In this example we search among 12 crystals of space group I4/mmm. The goal is a bulk modulus of 110 GPa, within 8 GPa. We run PBEsol calculations in VASP, one candidate after another.

The next table shows one known value per candidate. It is the volume per atom, taken from earlier calculations.

```
candidate   volume per atom (Å³)
Ti2MoN3                     9.50
Zr2HfCN2                   11.96
Sn4PbTe4Se                 30.54
HfH2                        8.43
Al5Cd2                     17.91
Ba2TiO4                    15.16
LuNi2B2C                   10.27
La2Bi                      32.70
ScNi2Ge2                   14.66
Cr2Pd5Pt                   14.11
CaPd2Si2                   17.07
Mg4ZnO5                     9.42
```

The volume per atom is a good guide here. For crystals of space group I4/mmm, earlier results show that a larger volume per atom mostly means a lower bulk modulus. We choose candidates with this in mind. Let us begin with HfH2. Its bulk modulus is 158 GPa. The target is lower than this. We move to a crystal with a larger volume per atom. That is Zr2HfCN2, at 11.96 Å³. The result is 264 GPa. With Zr2HfCN2, we got further from the target. The rule of thumb did not work here. Other things besides the volume per atom matter. The search goes on. With the value too high, Sn4PbTe4Se is chosen next for its larger volume per atom of 30.54 Å³. The calculation returns 48 GPa. The result is below what we want. We turn to Al5Cd2, which has a smaller volume per atom of 17.91 Å³. Its calculation gives 72 GPa. The value lies below the target. The next candidate should have a smaller volume per atom. ScNi2Ge2 has 14.66 Å³, and it gives 136 GPa. A straight line through the last two results puts the target at a volume per atom of about 15.98 Å³. Of the remaining candidates, Ba2TiO4 comes nearest (15.16 Å³), and it gives 115 GPa. This is the crystal we were looking for. The search stops here.